**Finding the share of Cd replaced by Hg at which MgZnCd2S4 (P3m1) reaches a given volume per atom**

Using PET-MAD-S 1.6 in UPET 0.3.1, we search for the share of Cd replaced by Hg at which the volume per atom of MgZnCd2S4 (P3m1) lies within 0.02 Å³ of 23.56 Å³. Runs are available only at 0, 33.3, 50, 83.3 and 100 %, and no intermediate settings may be used.

At 33.3 %, the starting point, the result is 23.31 Å³. That lies too low, but with only one result we cannot yet tell which way to move. A second run at 50 % gives 23.37 Å³. The last step went the right way but not far enough, so we continue further to 83.3 %. This gives 23.49 Å³. The value moved the right way, though not far enough. A run further on, at 100 %, gives 23.55 Å³. This is within the tolerance of the target, so the search ends here.